# Target lattice parameter c of TaNiSi2 (I4/mmm) and the pressure that yields it

Using VASP with PBEsol, we locate the pressure at which TaNiSi2 (I4/mmm) reaches a lattice parameter c of 7.9780 Å to within 0.0050 Å. The available settings are limited to 0, 2.5, 5 and 7.5 GPa.

The search begins at 0 GPa, which gives 8.0372 Å. So far the result is too high. From physics, pressure usually shortens the lattice parameters. This points to 2.5 GPa, and the run gives 8.0049 Å. A straight line through the last two runs reaches the target at about 4.6 GPa. The nearest available setting is 5 GPa, which gives 7.9752 Å. This satisfies the tolerance, and the search concludes.